To find a minimum direct gap of 1.26 eV, within 0.10 eV, among 11 crystals of space group C2/m that contain oxygen, we calculate the minimum direct gap of single candidates in turn, with PBE in VASP 6.6.1. Earlier calculations have already provided the formation energy for all candidates. They are collected in the following table.

\begin{tabular}{lr}
\hline
candidate & formation energy (eV/atom) \\
\hline
Mg2HfSn2O8 & -2.3069 \\
LaScO3 & -3.3829 \\
Li7InO4 & -1.4291 \\
Na2CO3 & -1.7602 \\
ZrHfGe2O8 & -2.4780 \\
ZnGeO3 & -1.5117 \\
Sc2O3 & -3.4367 \\
La2O3 & -3.4414 \\
Si3SnO8 & -2.2759 \\
Pb6Te5O & -0.4354 \\
Y2O3 & -3.5662 \\
\hline
\end{tabular}

To choose the next candidate, we use a trend seen in earlier results for crystals of space group C2/m that contain oxygen: where the formation energy is higher, the minimum direct gap is mostly smaller.

The search opens with Mg2HfSn2O8. Its minimum direct gap is 2.30 eV.

Since we are above the target, we choose a crystal with a higher formation energy. ZnGeO3, at −1.5117 eV/atom, gives 1.32 eV.

That is close enough to the target of 1.26 eV, so this crystal is our answer.